### Choosing among crystals that contain hafnium by minimum direct gap

This example searches among 10 crystals that contain hafnium. The goal is a minimum direct gap of 2.6 eV, within 0.1 eV. Each run calculates one candidate with HSE06@PBE in GPAW. The atomic positions and cells had already been relaxed with rev-vdW-DF2. We start from the mean atomic mass, which is known for all candidates:

| candidate | mean atomic mass (u) |
|---|---|
| HfSnO3 (R-3) | 69 |
| HfGeTe4 (Cmc2_1) | 127 |
| Hf4Se7S (P3m1) | 108 |
| HfCl4 (P2/c) | 64 |
| Zr3Hf2Se3S7 (P3m1) | 73 |
| HfPtS4 (P2/m) | 84 |
| HfSnS4 (P-3m1) | 71 |
| ZrHfSe4 (P-3m1) | 98 |
| HfPtSe3S (Pm) | 107 |
| ZrHfPtSe6 (R3) | 104 |

What do earlier results tell us? For crystals that contain hafnium, the minimum direct gap is mostly smaller when the mean atomic mass is higher. We pick candidates with this in mind. First we calculate Hf4Se7S. This gives 2.2 eV. This is too low. So we pick a crystal with a lower mean atomic mass: ZrHfPtSe6, with 104 u. It gives 1.6 eV. For ZrHfPtSe6 the value moved the wrong way. The rule of thumb fails here. The mean atomic mass alone does not decide the result. We continue. We are too low. A crystal with a lower mean atomic mass should help. HfPtS4 has 84 u and gives 1.8 eV. The result lies below the target. So we turn to HfSnS4, which has a lower mean atomic mass of 71 u. Its value is 2.5 eV. This matches the target of 2.6 eV, so this crystal is the answer.